**Density of CdS (zinc blende) as a function of strain along [110] under uniaxial stress**

Stillinger-Weber calculations in LAMMPS 22 Jul 2025 locate the strain along [110] under uniaxial stress that gives CdS (zinc blende) a density of 4.777 g/cm³, within 0.004 g/cm³. We can run calculations only at 0, +1, +2 and +3 %.

The search begins at 0 %, which gives 4.830 g/cm³. The current result is too high, and stretching a crystal usually lowers its density. The search therefore tries +1 % next and obtains 4.803 g/cm³. The linear estimate from the last two runs puts the target near +2.0 %. We run the closest setting, +2 %, and get 4.776 g/cm³. That result meets the tolerance, and the search ends after three runs.